SevenNet-l3i5 calculations in SevenNet 0.13.0, one candidate at a time, seek a volume per atom of 10.55 Å³ (within 0.20 Å³) among 10 crystals that contain oxygen. Already known for all candidates is the mean atomic mass:

| candidate | mean atomic mass (u) |
|---|---|
| TiC2O6 (C2) | 18.65 |
| NbSiO4 (Cmmm) | 30.83 |
| ScAgO2 (R-3m) | 46.21 |
| GeSnO4 (F-43m) | 42.56 |
| Al2SiO5 (Cmcm) | 20.26 |
| TaNbO4F2 (Pmmm) | 46.98 |
| VFeO3 (R3c) | 30.96 |
| Na2NbZnO4 (P-6m2) | 33.53 |
| TaFePb2O6 (Fm-3m) | 74.72 |
| Ca2MgZn3O6 (R3) | 33.05 |

Among crystals that contain oxygen, those with a higher mean atomic mass have mostly had a larger volume per atom in earlier results, and the choice of candidates follows this.

The first candidate is Na2NbZnO4, with a volume per atom of 14.37 Å³.

Too high. Next is Al2SiO5, whose mean atomic mass is lower at 20.26 u, giving 9.48 Å³.

Too low, hence a higher mean atomic mass. VFeO3, at 30.96 u, gives 10.47 Å³.

With the result inside the tolerance of the target, this crystal is the one sought. The search took three runs.